Screening crystals of space group P3m1 that contain antimony for a chosen lattice parameter a

Aim of this series: pick out, from 10 crystals of space group P3m1 that contain antimony, a crystal with a lattice parameter a of 4.5167 Å within 0.0200 Å, calculating one candidate at a time with r2SCAN in GPAW. The mean atomic mass of each candidate was already known:

| candidate | mean atomic mass (u) |
|---|---|
| GaAlSb2 | 85.1 |
| Al3SbAs2 | 58.8 |
| Ga3SbAs2 | 80.1 |
| In3SbAs2 | 102.7 |
| AlSbAs2 | 74.6 |
| Al3In3Sb4P2 | 81.2 |
| AlGa2SbAs2 | 73.0 |
| AlGa2SbP2 | 58.4 |
| GaIn2Sb3 | 110.8 |
| AlBSb2 | 70.3 |

Among crystals of space group P3m1 that contain antimony, a higher mean atomic mass had mostly gone with a larger lattice parameter a in earlier results. The search was steered by this.

Started with AlGa2SbAs2, which gave 4.1335 Å. Result too low. Moved to a higher mean atomic mass with GaIn2Sb3 (110.8 u): 4.5258 Å. That matched the target of 4.5167 Å within the tolerance, and the search among crystals stopped here.